# Dependence of the minimum optical phonon frequency of PdTe2 (CdI2 type) on pressure

For PdTe2 (CdI2 type), the aim is a minimum optical phonon frequency of 70.62 cm⁻¹ within 0.09 cm⁻¹, reached by varying the pressure. The runs use r2SCAN in GPAW. Runs can be carried out at 0, 1.5, 3 and 6 GPa, and at no other setting.

The search begins at 3 GPa, where the result is 73.08 cm⁻¹. To learn which way to move from a value above the target, a second calculation is carried out at 6 GPa. It gives 83.24 cm⁻¹. Because the previous step led away from the target, the setting is changed to 0 GPa, on the opposite side. The result is 70.42 cm⁻¹. As 0 GPa and 3 GPa give results on either side of the target, the next setting is 1.5 GPa. It yields 70.89 cm⁻¹. Between the neighbouring settings 0 GPa and 1.5 GPa the result passes the target of 70.62 cm⁻¹, yet neither value is within the tolerance. The best available approximation is 0 GPa, which gives 70.42 cm⁻¹. Linear interpolation places the target at roughly 0.6 GPa.